The aim is the biaxial strain in the plane normal to [001] at which the minimum direct gap of B6As (R-3m) comes to 2.83 eV, within 0.01 eV. The runs use PBEsol in the unnamed plane-wave code. No setting other than -3.51, -1.24, 0 and +0.28 % can be run.

Starting at +0.28 %, the value is 2.64 eV. Since the first run sat at the edge of the available settings and fell short of the target, the search can move in one direction only. -1.24 % comes next and yields 2.70 eV. The linear estimate from the last two runs is about -4.53 %. The closest setting available is -3.51 %, which gives 2.82 eV. This is within the tolerance, so the search ends.

The complete list of runs, in the sequence they were carried out, is given here.

```
strain (%)	minimum direct gap (eV)
0.28	2.64
-1.24	2.70
-3.51	2.82
```